For YC2 (I4/mmm), we search for the strain along [001] under uniaxial stress that gives a Drude plasma energy of 7.11 eV within 0.01 eV. The calculations use r2SCAN in the unnamed plane-wave code. The available settings are -3, -2, -1 and 0 %, and no others.

A first calculation at 0 % gives 6.97 eV. A first result below the target at the outermost setting leaves only one direction open. The search therefore turns to −1 % and finds 7.01 eV. Drawing a straight line through the last two results, we expect the target at about −3.5 %. The nearest setting, −3 %, yields 7.17 eV. The last two runs, joined by a straight line, point to about −2.3 %. At −2 %, the nearest available setting, the result is 7.11 eV. The value falls within the tolerance, and the search concludes here.

All runs discussed above appear below, listed in the order in which they ran.

<table>
<tr><th>strain (%)</th><th>Drude plasma energy (eV)</th></tr>
<tr><td>0</td><td>6.97</td></tr>
<tr><td>−1</td><td>7.01</td></tr>
<tr><td>−3</td><td>7.17</td></tr>
<tr><td>−2</td><td>7.11</td></tr>
</table>